Finding the pressure that gives Sc2PCl (Fmmm) a chosen density of states near the Fermi level

For Sc2PCl (Fmmm), we search for the pressure that brings the density of states near the Fermi level to 0.60 states/eV per atom, accepting any result within 0.01 states/eV per atom. All runs use AM05 in VASP. The atomic positions and cell shapes had already been relaxed with r2SCAN, not with the method used for these calculations. Runs are available at 0, 3, 6 and 9 GPa and at no other settings.

We begin at 0 GPa and obtain 0.75 states/eV per atom. With the first run at a limit of the range and its value too high, the remaining choices all lie on one side. The run at 3 GPa yields 0.68 states/eV per atom. From the last two results, a linear estimate places the target at roughly 6.4 GPa. The run at 6 GPa, the nearest available setting, yields 0.63 states/eV per atom. At 9 GPa, the available setting closest to the linear estimate of 7.8 GPa from the last two runs, the result is 0.60 states/eV per atom. This is within the tolerance, so the search is complete.

The following table gathers the runs described above, kept in the order in which they were done.

```
pressure (GPa),DOS within 0.2 eV of the Fermi level (states/eV per atom)
0,0.75
3,0.68
6,0.63
9,0.60
```